Using PBE in VASP 6.6.1, we search for the share of Ni replaced by Al at which the lattice parameter a of Ni (fcc) equals 3.843 Å within 0.030 Å. In this exercise, calculations are limited to 0, 25, 75 and 100 %.

At 100 %, the first calculation gives 4.042 Å. With 25 %, the next run gives 3.566 Å. This is the only direction left, because the first run used the last setting at one end of the range and its value was too high. From a straight line through the last two points, the target should lie near 69 %. The closest setting we can use is 75 %, and there the result is 3.845 Å. The result is within the tolerance, and the search is finished after three runs.